The effective electron mass of 8 crystals that contain selenium is calculated one by one with PBE in SIESTA until one comes within 0.1 mₑ of 1.0 mₑ. The calculations start from structures that had been relaxed beforehand with rev-vdW-DF2. Values of the band gap for all candidates come from earlier calculations and are shown here.

```
candidate          band gap (eV)
W3MoTe6Se2 (Pmm2)           0.70
W2Te3Se (Pmm2)              0.70
Ge2SeS (P2_1/m)             0.92
CrAgP2Se6 (C2)              0.54
Sn4SeS3 (Pm)                0.71
Mo2Te3Se (Pmm2)             0.65
WMoTe3Se (Pmm2)             0.66
WMo3Te6Se2 (Pmm2)           0.65
```

Since earlier results for crystals that contain selenium show that those with a larger band gap mostly have a smaller effective electron mass, the band gap of each candidate offered a guide to where its effective electron mass would lie.

Starting with WMo3Te6Se2, the calculation gives 0.7 mₑ.

This is too low, so a crystal with a smaller band gap is next: CrAgP2Se6, whose band gap is 0.54 eV. It gives 0.9 mₑ.

This is the crystal sought, since its result meets the target of 1.0 mₑ.